The question addressed is which biaxial strain in the (0001) plane gives WMoSe4 (P-6m2) a band gap of 1.301 eV to within 0.010 eV. The answer comes from a series of HSE06@PBE calculations in GPAW. The structures used here were relaxed beforehand with r2SCAN+D3(BJ), a separate method from the one used for the properties. Calculations are limited to a fixed set of settings, namely -1, 0, +1 and +2 %.

Starting at 0 %, the workflow obtains 1.325 eV.

This is too high, and a single run does not show which way the setting should move, so a second run follows at +1 %. It gives 1.295 eV.

The result is within the tolerance, so the workflow accepts it and stops the search.